Crystals with the rock-salt structure that contain nitrogen: selection by elastic constant C44

The elastic constant C44 of 11 crystals with the rock-salt structure that contain nitrogen is calculated one by one with SevenNet-l3i5 (SevenNet) until one reaches 123 GPa within 5 GPa.

Earlier calculations give the following formation energy for the candidates.

| candidate | formation energy (eV/atom) |
|---|---|
| ZrN | -1.72 |
| LaN | -1.37 |
| TmN | -1.86 |
| NbN | -0.90 |
| VN | -1.00 |
| ScN | -1.96 |
| TiN | -1.78 |
| AlN | -1.28 |
| InN | 0.26 |
| HfN | -1.79 |
| YN | -1.72 |

Previous results for crystals with the rock-salt structure that contain nitrogen: higher formation energy, mostly lower elastic constant C44. Used to order the candidates. Run 1, VN: elastic constant C44 7 GPa. To bring the result up, ScN is calculated next, with a lower formation energy of -1.96 eV/atom. It gives 146 GPa. Estimate by straight line: formation energy ≈ -1.80 eV/atom. Next HfN (-1.79 eV/atom): 91 GPa. Linear estimate puts the formation energy at about -1.89 eV/atom, so TmN (-1.86 eV/atom) is next. It gives 123 GPa. Accepted as the crystal looked for. Total: four runs.